The task is to find, among 12 films with (11-20) faces, a crystal whose ionisation energy is 6.36 eV within 0.05 eV. Each candidate is calculated in turn with HSE06, using VASP. Before these calculations, all structures were relaxed with a different method, PBE.

Before the search, the band gap of each candidate is known from previous calculations, as listed below.

```json
[
  {"candidate": "Al5As4P(11-20)", "crystal structure": "R3m", "film": "4.0 Å", "band gap (eV)": 2.7},
  {"candidate": "ZnHgSeS(11-20)", "crystal structure": "R3m", "film": "8.3 Å", "band gap (eV)": 2.1},
  {"candidate": "AlGaInAs3(11-20)", "crystal structure": "P3m1", "film": "10.4 Å", "band gap (eV)": 1.5},
  {"candidate": "AlGaSbAs(11-20)", "crystal structure": "P3m1", "film": "4.2 Å", "band gap (eV)": 2.3},
  {"candidate": "AlGaSbP(11-20)", "crystal structure": "P3m1", "film": "8.3 Å", "band gap (eV)": 1.9},
  {"candidate": "Mg2SeS(11-20)", "crystal structure": "P3m1", "film": "10.3 Å", "band gap (eV)": 3.9},
  {"candidate": "Li3LaSbP(11-20)", "crystal structure": "P3m1", "film": "8.9 Å", "band gap (eV)": 1.3},
  {"candidate": "In2SbP(11-20)", "crystal structure": "P3m1", "film": "6.7 Å", "band gap (eV)": 1.3},
  {"candidate": "Cd3TeSeS(11-20)", "crystal structure": "P3m1", "film": "6.6 Å", "band gap (eV)": 2.3},
  {"candidate": "Mg4TeSe3(11-20)", "crystal structure": "R3m", "film": "8.7 Å", "band gap (eV)": 3.2},
  {"candidate": "Al5B5As8P2(11-20)", "crystal structure": "–", "film": "9 Å, P at the surface", "band gap (eV)": 1.0},
  {"candidate": "Mg5Se2S3(11-20)", "crystal structure": "R3m", "film": "6.2 Å", "band gap (eV)": 3.8}
]
```

The choice of candidate rests on a trend from earlier results for films with (11-20) faces. Those with a larger band gap mostly show a higher ionisation energy.

1. For the first candidate, AlGaSbAs(11-20), the result is 5.84 eV.
2. Below the target: the next choice is Mg4TeSe3(11-20), with a larger band gap of 3.2 eV, giving 6.39 eV.

This crystal is the one sought, and the search ends.